Finding the biaxial strain in the (010) plane that gives ZnCdSeS (Cm) a chosen density

Using Stillinger-Weber in LAMMPS 22 Jul 2025, I searched for the biaxial strain in the (010) plane at which ZnCdSeS (Cm) has a density of 5.046 g/cm³, with a tolerance of 0.020 g/cm³. In practice, runs were possible at the following settings and no others: -3, -1.5, 0, +1.5 and +3 %.

At +1.5 %, the first calculation gives 4.949 g/cm³. It is known that stretching a crystal usually lowers its density. As the result up to this point was too low, this pointed towards -1.5 %, which gave 5.144 g/cm³. The last two runs, joined by a straight line, point to about 0.0 %. At 0 %, the closest setting to that, the value is 5.044 g/cm³. The result at 0 %, 5.044 g/cm³, meets the target of 5.046 g/cm³, and the search was complete after three runs.